## Matching a target Young's modulus within crystals that contain tungsten

Goal: among 15 crystals that contain tungsten, find one whose Young's modulus is 223 GPa, allowing 10 GPa either way. We run PET-OMAD-S in UPET 0.3.1 for one candidate at a time.

The table below lists the formation energy for each candidate, as found in earlier calculations.

| candidate | formation energy (eV/atom) |
|---|---|
| Ta5WC6 (Cmmm) | -0.54 |
| HfTaWC3 (I4mm) | -0.51 |
| AlW2N3 (P3m1) | -0.59 |
| TaWMoP3 (P-6) | -0.77 |
| TaNbW2C2N2 (Pm) | -0.75 |
| ZnWSe4 (Cc) | -0.21 |
| TiWSiGe (Pmm2) | -0.27 |
| ZrW3Si7Ge (I4mm) | -0.38 |
| PdWSi (Cm) | -0.19 |
| Nb2W3 (I4/mmm) | -0.02 |
| HfWN2 (C2/m) | -0.98 |
| NbW4 (I4/mmm) | -0.03 |
| W2MoSn6 (C222) | 0.31 |
| VWSi4 (C2/m) | -0.50 |
| TaWMo3 (Cm) | -0.06 |

For crystals that contain tungsten, earlier results suggest that the formation energy and the Young's modulus tend to move in opposite directions: a higher formation energy mostly means a lower Young's modulus. That guides which candidate to try.

First up is ZrW3Si7Ge, with a Young's modulus of 325 GPa. That is too high. The next candidate, TaWMo3, has a higher formation energy (-0.06 eV/atom) and gives 244 GPa. Drawing a straight line through the last two points, the target should be near a formation energy of 0.02 eV/atom. We take Nb2W3 (-0.02 eV/atom), the nearest one left, and get 221 GPa. The result falls inside the tolerance, so this crystal is the one we were after.